Question: at which biaxial strain in the (0001) plane does the maximum zone-centre phonon frequency without LO shift of SnS2 (CdI2 type) reach 329 cm⁻¹, within 1 cm⁻¹? Answered by calculations with PBE+D3(BJ) in Quantum ESPRESSO. Restriction: the setting is limited to -1, -0.5, 0, +0.5 and +1 %.

First result, at 0 %, is 333 cm⁻¹. The value is too high. One run does not give the direction, so a second run follows at +0.5 %: 329 cm⁻¹. This is close enough to the target, and the search ends here after two runs.